Screening crystals of space group P6/mmm for a target density

This entry records a search among 13 crystals of space group P6/mmm for one with a density of 9.60 g/cm³, within 0.30 g/cm³. Candidates are calculated one after another with r2SCAN, using VASP 6.6.1. Each candidate's mean atomic mass is available beforehand and is given in the table.

| candidate | mean atomic mass (u) |
|---|---|
| Cu | 63.55 |
| PbO2 | 79.73 |
| MgB2 | 15.31 |
| Hg2S | 144.41 |
| K | 39.10 |
| LiH3O2 | 6.99 |
| CaB2 | 20.57 |
| Cd2Ru | 108.63 |
| TiBe12 | 12.00 |
| Tl | 204.38 |
| ZrSi2 | 49.13 |
| Ca2F | 33.05 |
| S | 32.06 |

Earlier results for crystals of space group P6/mmm show that those with a higher mean atomic mass mostly have a higher density, which guides the choice of candidate.

First, TiBe12 is calculated: 2.28 g/cm³.

The value is below the target. The next candidate has a higher mean atomic mass: Cd2Ru, at 108.63 u, which gives 10.26 g/cm³.

A straight line through the last two results puts the target at a mean atomic mass of about 100.64 u. Of the candidates left, PbO2 comes nearest (79.73 u), and it gives 9.66 g/cm³.

The search is complete after three runs, as this is the crystal sought.